### Setting the biaxial strain in the (100) plane to obtain a target strain normal to the plane for FeNi2 (Cmmm)

Our question concerns FeNi2 (Cmmm): what biaxial strain in the (100) plane brings its strain normal to the plane to 1.832 %, give or take 0.200 %? To find out, we run PBE calculations in VASP 6.6.1. The set of possible settings is fixed: runs can be made at -1.5, -0.75, +0.75 and +1.5 %, but not at any other value.

At +1.5 %, where we start, the calculation gives -1.840 %. Our current result is too low, and we know that a crystal that is stretched in a plane usually gets thinner across it. This tells us which side of the range to search, and the next run, with +0.75 %, gives -0.906 %. If we draw a straight line through the two most recent results, it meets the target near -1.45 %. We therefore run at -1.5 %, the closest setting we can use, and get 1.758 %. This lies within the tolerance of the target, so the search ends here.